Among 9 crystals of three elements, one with a mean nearest-neighbour distance of 2.5904 Å, within 0.0400 Å, was searched for by calculating candidates one by one with PBEsol in SIESTA 5.4.2.

Known values of the mean atomic mass for all candidates are given in the following table.

| candidate | mean atomic mass (u) |
|---|---|
| SrTaTe3 (P6_3/mmc) | 130.3 |
| K2GeF6 (P-3m1) | 29.4 |
| CaHF (half-Heusler) | 20.0 |
| VGaC2 (P6_3mc) | 36.2 |
| ZnSiSb2 (P3m1) | 84.2 |
| HfSnO4 (P4/nbm) | 60.2 |
| ScAlPd2 (Heusler) | 71.2 |
| Mg4TeSe3 (Pm-3m) | 57.7 |
| WMoO6 (Pmma) | 47.0 |

For crystals of three elements, earlier results indicate that the mean nearest-neighbour distance is mostly larger where the mean atomic mass is higher. This served as a guide in the search.

The first candidate, SrTaTe3, gives a mean nearest-neighbour distance of 2.9720 Å.

Being too high, the value calls for a lower mean atomic mass. For ZnSiSb2, with 84.2 u, the result is 2.5987 Å.

With this result within the tolerance, the crystal meets the target of 2.5904 Å, and no further candidates were examined.